### Searching point defects in crystals that contain arsenic for a target change in volume per atom

I ask which of 12 point defects in crystals that contain arsenic has a change in volume per atom of −1.416 %, within 0.200 %, and calculate the change in volume per atom one candidate at a time with GFN1-xTB in tblite 0.8.0. For each candidate, earlier calculations provide the distance to the site's neighbours, which I list below.

| candidate | crystal structure | defect | mean distance to neighbours (Å) |
|---|---|---|---|
| GaAl3As4 | P-43m | Be-doped, cell of 32 atoms | 2.30 |
| Al2Ga6As7P | P3m1 | Sn-doped, cell of 48 atoms | 2.69 |
| In6AsP5 | C222 | Mg-doped, cell of 24 atoms | 2.49 |
| Al2Ga2SbAs3 | Amm2 | Cd-doped, cell of 48 atoms | 2.71 |
| In6As5N | P31m | Sn-doped, cell of 36 atoms | 2.15 |
| BAs | zinc blende | Sn-doped, cell of 54 atoms | 2.43 |
| Al2In3As5 | R3m | Pb-doped, cell of 40 atoms | 2.73 |
| Al7GaAs8 | P-4m2 | Pb-doped, cell of 32 atoms | 2.80 |
| Ga2In3As5 | I-4m2 | 20% Te | 2.88 |
| In3As2P | Pmm2 | S-doped, cell of 24 atoms | 2.60 |
| AlGa5As6 | P3m1 | Hg-doped, cell of 36 atoms | 2.70 |
| InAs | I-4m2 | 6.25% S, −1% biaxial strain in the (001) plane | 2.60 |

Earlier results for point defects in crystals that contain arsenic show that those with a larger distance to the site's neighbours mostly have a larger change in volume per atom. I use this trend to guide the choice of the next candidate.

For the first candidate, InAs with 6.25% S, the calculation gives 0.242 %.

The value lies above the target, so I select Mg-doped In6AsP5, with a smaller distance to the site's neighbours of 2.49 Å. I find −1.281 %.

I therefore take this crystal as the one I was looking for, since its result meets the target within the tolerance. In total I made two runs.